# Selection from crystals of space group P-3m1 that contain fluorine by band gap

Calculations with PBE in VASP 6.6.1 were made, one candidate at a time, to find which of 13 crystals of space group P-3m1 that contain fluorine had a band gap of 1.64 eV within 0.30 eV. The candidates, with their formation energy from earlier calculations, were as follows.

| candidate | formation energy (eV/atom) |
|---|---|
| MgMn2F6 | -2.660 |
| Rb2RuF6 | -2.342 |
| Rb2IrF6 | -2.189 |
| GdScF6 | -3.908 |
| Rb2PtF6 | -2.165 |
| Ca2MgF6 | -3.724 |
| Rb2HfF6 | -3.467 |
| LaScF6 | -3.922 |
| ScInF6 | -3.107 |
| Al2GaF9 | -3.210 |
| YScF6 | -3.951 |
| Na5LiF6 | -2.741 |
| YSc2F9 | -4.022 |

For crystals of space group P-3m1 that contain fluorine, a higher formation energy had mostly gone with a smaller band gap in earlier results, and this was used to decide which candidate to try. For Ca2MgF6, the first candidate, the band gap came out as 6.39 eV. The result was too high. Next came Rb2RuF6, with a higher formation energy of -2.342 eV/atom, which gave 0.00 eV. A straight line through the last two results put the target at a formation energy of about -2.697 eV/atom. Of the candidates left, MgMn2F6 came nearest, at -2.660 eV/atom, and gave 2.34 eV. The search ended without a match. From the results so far and the rule that guided the search, the wanted crystal was expected to have a formation energy between -2.660 eV/atom and -2.342 eV/atom, but none of the untried candidates fell in that range. The closest result was that of MgMn2F6, at 2.34 eV.